Calculations with HSE06@PBE in GPAW 26.7.0 were run to find the strain along [001] under uniaxial stress that brings the minimum direct gap of GaInN2 (P-4m2) to 1.428 eV, within 0.007 eV. Before these calculations, all structures had been relaxed with PBEsol. Runs are restricted to -2.4, -1.2, 0, +1.2 and +2.4 %, and no intermediate settings can be computed.

The search begins at 0 %, which gives 1.366 eV. Too low so far. A single run cannot show the direction, so the next run is at +1.2 %, which gives 1.329 eV. A straight line through the last two runs reaches the target at about −2.0 %. The nearest available setting is −2.4 %, which gives 1.424 eV. The target of 1.428 eV is met within the tolerance, and no further runs are needed.